**Matching a wanted transverse speed of sound among crystals of space group Im-3m**

I had 12 crystals of space group Im-3m and wanted one with a transverse speed of sound of 2.295 km/s, give or take 0.080 km/s. Using PET-OMAD-S in UPET, I calculated the transverse speed of sound for one candidate after another. Earlier calculations already give the mean nearest-neighbour distance of each candidate, and I have collected them in the table below.

\begin{tabular}{lr}
\hline
candidate & mean nearest-neighbour distance (Å) \\
\hline
InSb7 & 3.2288 \\
Al4NiOs3 & 2.5700 \\
K3W4O12 & 2.0719 \\
ScAl3Ir4 & 2.6315 \\
Ti4FeRe3 & 2.6416 \\
ScZr3Ru4 & 2.7808 \\
ReW3O12 & 1.8841 \\
Sc4Cu3Ru & 2.7675 \\
Al4RhIr3 & 2.5848 \\
TiRu4Si3 & 2.5413 \\
Ti4Fe3Re & 2.5707 \\
Al4CoOs3 & 2.5642 \\
\hline
\end{tabular}

Earlier results for crystals of space group Im-3m show that those with a larger mean nearest-neighbour distance mostly have a lower transverse speed of sound, and I used this to guide my choice. I began with Al4RhIr3 and got 2.999 km/s. The value is too high, so the next candidate has a larger mean nearest-neighbour distance: ScZr3Ru4, at 2.7808 Å, giving 2.970 km/s. Since the value is too high, I chose InSb7, with a mean nearest-neighbour distance of 3.2288 Å, which is larger. The result is 1.377 km/s. The window I ended up with runs from 2.7808 Å to 3.2288 Å. That is where the mean nearest-neighbour distance of the crystal I wanted ought to fall, given the rule I followed and the numbers from three runs. But none of the candidates I had yet to try has a mean nearest-neighbour distance inside it. The closest was ScZr3Ru4, at 2.970 km/s.